Which of 11 crystals that contain mercury has a minimum direct gap of 0.8 eV, within 0.1 eV? The minimum direct gap was calculated for one candidate at a time with r2SCAN+rVV10 in the unnamed plane-wave code. For each candidate, the mean nearest-neighbour distance has already been calculated. These values are collected below.

```
candidate,structure,mean nearest-neighbour distance (Å)
HgGeS,P3m1,2.747
BaHgO2,R-3m,2.140
HgSnPb4Se6,P-3m1,2.999
HgPbTe2,P3m1,2.894
HgSO4,F-43m,1.587
HgPbS2,P3m1,2.616
Mg2ZnHgO4,Amm2,1.984
Ca3HgO4,P4/mmm,2.362
HgPbSe2,P3m1,2.724
Cd2Hg2SeS3,R3m,2.552
Zn2HgS3,P1,2.355
```

Within crystals that contain mercury, the mean nearest-neighbour distance and the minimum direct gap have mostly moved in opposite directions in earlier results, those with a larger mean nearest-neighbour distance having a smaller minimum direct gap. The next candidate is chosen accordingly.

The search begins with HgPbS2, which gives 1.1 eV. As the result exceeds the target, the search moves to a larger mean nearest-neighbour distance. The next candidate, HgGeS (2.747 Å), yields 1.5 eV. Against the rule of thumb, HgGeS takes the result further from the target. This indicates that the mean nearest-neighbour distance does not account for everything, and the search is continued. To lower the result, a candidate with a larger mean nearest-neighbour distance is needed. HgSnPb4Se6, at 2.999 Å, gives 0.4 eV. The last two results define a straight line. It reaches the target at a mean nearest-neighbour distance of about 2.907 Å. Among those left, HgPbTe2 is closest, at 2.894 Å, and gives 0.8 eV. The result falls within the tolerance, so this crystal is the one that was looked for, and the search ends after four runs.